### CsAuF4 (Immm): the pressure at which a target band gap is reached

It is to be determined at which pressure a band gap of 2.50 eV ± 0.04 eV is obtained for CsAuF4 (Immm). PBEsol calculations are run in the unnamed plane-wave code for this. No settings other than -1, 0, 0.9, 2.1, 4.5, 9, 22.5 and 30 GPa are accessible for the runs.

At 0 GPa, a value of 2.57 eV is found in the first run.

This lies above the target. To see which way to go, a second run is made at -1 GPa, which gives 2.68 eV.

The last two runs are joined by a straight line, which meets the target at about 0.64 GPa. The nearest setting, 0.9 GPa, gives 2.47 eV.

Since the tolerance is satisfied, the search stops at this point, after three runs.

The runs described in this section are listed below in chronological order.

```
pressure (GPa),band gap (eV)
0,2.57
-1,2.68
0.9,2.47
```